In this example we want to find the pressure at which the volume per atom of ZrHf2N2 (R3m) comes to 14.175 Å³, within 0.030 Å³. We answer this with calculations using PET-OMat-S in UPET. Only 0, 2.5, 5 and 10 GPa are available as settings for the runs, and any answer must be chosen from among them.

At 5 GPa, the starting point of the search, the result is 13.817 Å³. With a value that is too low, we can use what physics tells us to pick the next setting. In this case pressure lowers the volume per atom, which points toward 2.5 GPa, and that setting gives 13.987 Å³. The last two runs define a straight line that crosses the target at around −0.3 GPa. At 0 GPa, the closest setting to that, the result is 14.170 Å³. The result lies within the tolerance, which means the search is finished. Reaching 14.175 Å³ took three runs.